## The pressure that gives Mg2ZnCdO4 (P3m1) a chosen volume per atom

For Mg2ZnCdO4 (P3m1), the volume per atom depends on pressure. The aim is a value of 12.688 Å³, within 0.030 Å³. The calculations are done with PET-MAD-S 1.6 in UPET 0.3.1. The settings at which a calculation may be performed are restricted to 0, 1.5, 3 and 6 GPa.

At 0 GPa, the first run yields 12.845 Å³. So far the result was too high. It is known that pressure lowers the volume per atom. That pointed to 1.5 GPa as the next setting. The run gave 12.689 Å³. The value is close enough to the target. No further runs are needed.